A search was made for the biaxial strain in the (001) plane that brought the mean nearest-neighbour distance of CaMnF4 (I4/mcm) to 2.1744 Å, within 0.0004 Å, using calculations with SevenNet-l3i5 in SevenNet 0.13.0. Only the settings -2.4, -1.2, 0, +1.2 and +2.4 % were accessible to the calculations.

The search began at 0 %, where the result was 2.1771 Å. The value was above the target. To establish the direction of change, a second run was made at -2.4 %, and it gave 2.1824 Å. A linear estimate put the target at approximately +1.2 %. The closest setting that could be used was +1.2 %, where the result was 2.1755 Å. The direction of the last step was correct, but the target had not yet been reached. A run at +2.4 % gave 2.1744 Å. The value was within the tolerance, so the search concluded after four runs.